Calculations with LDA in CP2K 2026.2 are used to find the pressure at which Sc2AlInN4 (Pmmm) has a minimum direct gap of 0.689 eV, within 0.006 eV. Runs are restricted to 0, 5, 10, 15 and 20 GPa.

The initial calculation is performed at 10 GPa and yields 0.633 eV. The value lies below the target. To establish the direction, a further run is made at 15 GPa, which gives 0.602 eV. A linear estimate from the last two runs places the target at about 1.0 GPa. The run is made at 0 GPa, the nearest available setting, and gives 0.692 eV. This lies within the tolerance of the target, and the search is stopped here.